I looked for the share of Si replaced by Ge at which Si3N4 (P6_3/m) has a band gap of 3.29 eV, allowing 0.10 eV either way, using PBE+D3(BJ) in VASP. All structures had first been relaxed with PBEsol, and the calculations were made on those. Runs are possible only at the following settings: 0, 33.3, 50, 83.3 and 100 %.

At 83.3 %, the first calculation gave 2.53 eV.

The result is too low, but a single run cannot indicate the direction. A second run at 33.3 % gave 3.70 eV.

A linear estimate from the last two runs places the target at about 51 %. I ran the nearest available setting, 50 %, and obtained 3.31 eV.

With this result the target is met within the tolerance, after three runs.